### Finding the biaxial strain in the (0001) plane that gives BN (P6_3/mmc) the wanted in-plane stress

I am searching for the biaxial strain in the (0001) plane that brings the in-plane stress of BN (P6_3/mmc) to -12.534 GPa, within 2.000 GPa. Each run is a rev-vdW-DF2 calculation in VASP. For this, I am restricted to runs at -2, -1, +1 and +2 %.

Run 1 at +2 %: 19.584 GPa. So far the result is too high. I know that more stretching needs more tensile stress, so the next setting to try was -1 %. It gave -11.380 GPa. Close enough to -12.534 GPa. Search done.